### Picking out one of the crystals that contain tin by its mean nearest-neighbour distance

The question is which of 11 crystals that contain tin has a mean nearest-neighbour distance of 2.5538 Å, within 0.0400 Å. We calculate the mean nearest-neighbour distance with PBEsol in VASP 6.6.1, one candidate at a time. We start with the mean atomic mass, which is known for all of them.

| candidate | structure | mean atomic mass (u) |
|---|---|---|
| CuAuPd4Sn2 | Amm2 | 115.5 |
| Sn3CO8 | Cmmm | 41.3 |
| Mg6SiSn2 | Immm | 45.7 |
| SiGe3Sn3C | P3m1 | 76.8 |
| HfSi2SnO8 | Pm | 40.1 |
| SnPb3O | Pm-3m | 151.3 |
| Sn4Pb2Te3Se3 | P2/m | 125.7 |
| InAg9Sn2 | P-6m2 | 110.3 |
| V2GeSn | Pmmm | 73.3 |
| SrSn2PbO6 | P-6m2 | 62.8 |
| CaLiNbSnO6 | F-43m | 35.5 |

For crystals that contain tin, the mean atomic mass and the mean nearest-neighbour distance have mostly risen together in earlier results: a higher mean atomic mass, a larger mean nearest-neighbour distance. That tells us where to look next. So we try CaLiNbSnO6 first, and the mean nearest-neighbour distance is 2.1319 Å. The value is below the target, so we move to SiGe3Sn3C, with its higher mean atomic mass of 76.8 u. It gives 2.4081 Å. The linear estimate says a mean atomic mass of about 98.6 u. The best match left is InAg9Sn2, with 110.3 u, and it comes out at 2.8748 Å. So where does that leave us? Going by the results so far and the rule we used to steer the search, the crystal we want should have a mean atomic mass somewhere between 76.8 u and 110.3 u. None of the candidates we haven't tried yet falls in that window. The closest we got was SiGe3Sn3C, at 2.4081 Å, so after three runs this is where the search ends without a match.